Which of 10 crystals of space group P3m1 has a formation energy of −0.6857 eV/atom, to within 0.0300 eV/atom? We calculate the formation energy one candidate at a time with PBE+D3(BJ) in GPAW.

The volume per atom of each candidate is known from previous calculations and is given in the table.

| candidate | volume per atom (Å³) |
|---|---|
| ZrMoTeS3 | 20.3 |
| TaSnTe4 | 28.5 |
| Al8Te2Se3S3 | 24.7 |
| ZrSn4Se2S8 | 22.9 |
| TaSn4SeS9 | 21.9 |
| GePbP2 | 26.9 |
| In2SeS | 27.6 |
| TiMo2Se3S3 | 18.6 |
| W2Te3Se | 22.9 |
| TiReSe2S2 | 18.9 |

Among crystals of space group P3m1, a larger volume per atom has in earlier results mostly gone with a higher formation energy, and we use this to pick the next candidate.

For W2Te3Se, the first candidate, the formation energy is −0.1842 eV/atom.

The result is above the target. Next is TiReSe2S2, with a smaller volume per atom of 18.9 Å³, which gives −0.7038 eV/atom.

So this is the crystal that matches the target of −0.6857 eV/atom, and the search ends.